# Finding the pressure at which ThBi2 (P4/nmm) reaches a target mean nearest-neighbour distance

Using the unnamed code with r2SCAN+SOC, we search for the pressure that gives ThBi2 (P4/nmm) a mean nearest-neighbour distance of 3.2691 Å, accepting any result within 0.0030 Å of this value. Within the present set of calculations, the setting can take only the values 0, 1, 2 and 4 GPa, and values in between are not accessible.

We begin at 2 GPa, where the calculation yields 3.2568 Å.

As the current result is too low and pressure usually brings the atoms closer together, the search continues on the side this indicates, with 0 GPa. That run gives 3.2851 Å.

A linear estimate based on the two latest runs puts the target near 1.1 GPa. Running at 1 GPa, the nearest available setting, we obtain 3.2706 Å.

With this value inside the tolerance, the search is complete after three runs.